**Screening crystals of three elements by density**

Among 9 crystals of three elements, we search for a density of 8.51 g/cm³, with a tolerance of 0.20 g/cm³. The density is calculated for one candidate after another, with PBE in the unnamed code.

The table below gives the known mean atomic mass of every candidate.

```
candidate     structure  mean atomic mass (u)
Ti2AlN3           P-3m1                 27.46
LuHfF             P-6m2                124.15
Au2TeS3          I4/mmm                102.95
CdSiP2     chalcopyrite                 50.61
Cd5HgO6           P-3m1                 71.55
Al3Sn2H3          Pm-3m                 40.17
PdW2Si5            Cmmm                 76.82
BaZrO2             R-3m                 65.14
Mg3BeTe4          P-43m                 74.04
```

Among crystals of three elements, a higher mean atomic mass mostly goes with a higher density. This is known from earlier results. It guided my choice.

1. The search begins with CdSiP2. Its density is 3.88 g/cm³.
2. This is too low. So we pick a crystal with a higher mean atomic mass: LuHfF, with 124.15 u. It gives 8.45 g/cm³.

This result is within the tolerance, so the search is over. This is the crystal we wanted.